A crystal with a chosen mean nearest-neighbour distance among crystals that contain strontium

This entry follows a search among 12 crystals that contain strontium for a mean nearest-neighbour distance of 2.5315 Å, to within 0.0200 Å. Each candidate was calculated in turn with r2SCAN+D3(BJ)-ATM in the unnamed code.

Below are the candidates with their mean atomic mass, a property known in advance.

| candidate | structure | mean atomic mass (u) |
|---|---|---|
| BaSrZrHfO6 | Pmmm | 59.07 |
| Sr2LaNbO6 | Fm-3m | 50.30 |
| SrSi2 | P6/mmm | 47.93 |
| SrHfO3 | Pnma | 62.82 |
| SrCa2As2 | P-3m1 | 63.52 |
| Sr2SnO4 | Cmce | 51.14 |
| SrCdO2 | P4/mmm | 58.01 |
| SrAlGaSe4 | P4/nbm | 71.46 |
| SrSnS2 | P2_1/c | 67.61 |
| BaSrZrHfO6 | P4_2/mmc | 59.07 |
| Sr2ZnAsP | Cmc2_1 | 69.30 |
| SrCaTi2O6 | I-42m | 31.94 |

For crystals that contain strontium, previous calculations suggest a simple rule: where the mean atomic mass is higher, the mean nearest-neighbour distance is mostly larger. The next candidate is picked accordingly.

Starting with SrCdO2, the calculated mean nearest-neighbour distance is 2.4503 Å.

Below the target, so the search turns to a higher mean atomic mass. For SrHfO3, with a mean atomic mass of 62.82 u, the result is 2.1671 Å.

Here SrHfO3 moved the result away from the target, against expectation from the rule of thumb. The mean atomic mass alone does not settle it, and we go on. Since the value is too low, the next candidate should have a higher mean atomic mass. That is SrAlGaSe4, at 71.46 u, and it yields 2.5215 Å.

That settles it. This crystal is the one looked for, after three runs in total.